I want to find the strain along [0001] under uniaxial stress at which Cd4TeSe3 (P3m1) has a mean nearest-neighbour distance of 2.6461 Å, within 0.0010 Å. For this, I run PBEsol calculations in the unnamed plane-wave code. The set of settings I can compute is fixed to -3, -1.5, 0, +1.5 and +3 %, and no other setting can be checked.

I begin with a run at +3 % and obtain 2.6695 Å. The result so far is too high. Since stretching a crystal usually moves its atoms apart, I move to 0 %, which gives 2.6542 Å. Drawing a straight line through the last two runs puts the target at roughly -1.6 %. I take -1.5 %, the nearest available, and get 2.6467 Å. With this the target is met, and I close the search after three runs.